### Finding the biaxial strain in the (0001) plane that gives SiC2 (P-3m1) the wanted in-plane stress

This page tracks a search: what biaxial strain in the (0001) plane brings the in-plane stress of SiC2 (P-3m1) to -6.18 GPa, to within 0.60 GPa? The calculations use non-SCC DFTB in DFTB+. The workflow accepts only -1, -0.5, +0.5 and +1 % as settings, so the answer has to come from this list.

We start at -0.5 % and get -3.00 GPa.

With the value too high, we turn to -1 %, because more stretching needs more tensile stress. This run gives -6.15 GPa. This lies within the tolerance, so the search stops here after two runs.